I search 15 point defects in crystals that contain cadmium for a change in volume per atom of 9.5 %, within 0.2 %. Each candidate gets its own PBE calculation in VASP.

The distance to the site's neighbours of each candidate is known from earlier calculations and appears in the table below.

| candidate | crystal structure | defect | mean distance to neighbours (Å) |
|---|---|---|---|
| ZnCd2S3 | P3m1 | In-doped, cell of 24 atoms | 2.5581 |
| Mn2Cd3Te5 | R3m | As-doped, cell of 30 atoms | 2.5402 |
| Cd2SnO4 | Imma | N-doped, cell of 28 atoms | 2.2003 |
| CdZnS2 | P3m1 | 25% N | 2.2240 |
| Mg2Cd4Se3S3 | P-3m1 | I-doped, cell of 36 atoms | 3.0172 |
| MgCdSe2 | P3m1 | Sb-doped, cell of 36 atoms | 2.8989 |
| CdS | wurtzite | 25% Br | 2.9554 |
| Zn3CdSe4 | P-43m | In-doped, cell of 32 atoms | 2.6720 |
| Cd5Se4S | R3m | 20% Al | 2.5203 |
| ZnCdSe2 | P3m1 | 6.25% As | 2.4638 |
| ZnCdO2 | R3m | F-doped, cell of 28 atoms | 2.3019 |
| MgCdTeS | P3m1 | Cu-doped, +1% biaxial strain in the (0001) plane, cell of 36 atoms | 2.5374 |
| GaInCdO4 | Imma | N-doped, cell of 28 atoms | 2.1400 |
| Zn3Cd2O5 | Cm | N-doped, cell of 30 atoms | 2.1036 |
| Lu2CdS4 | spinel | Tl-doped, cell of 28 atoms | 2.7094 |

Among point defects in crystals that contain cadmium, a larger distance to the site's neighbours mostly goes with a larger change in volume per atom, according to earlier results. That guides which candidate I try.

In-doped ZnCd2S3 goes first, at 1.6 %. That is too low, so I take a crystal with a larger distance to the site's neighbours next: CdS with 25% Br, whose distance to the site's neighbours is 2.9554 Å. It gives 9.6 %. This meets the target 9.5 % within the tolerance, and the search ends with this crystal.